At which strain along [001] under uniaxial stress does the volume per atom of Ir2RuW (Pmm2) come to 14.132 Å³, within a tolerance of 0.010 Å³? This is established through calculations with PBEsol using VASP. Results can be obtained at -1, 0, +1 and +2 %, and at no other settings.

An initial calculation at 0 % yields 14.202 Å³. The result so far is too high. The relation that stretching a crystal usually gives it more volume determines the side on which the search continues, and the calculation at -1 % yields 14.129 Å³. The target is thereby reached within the tolerance, and the search closes after two runs.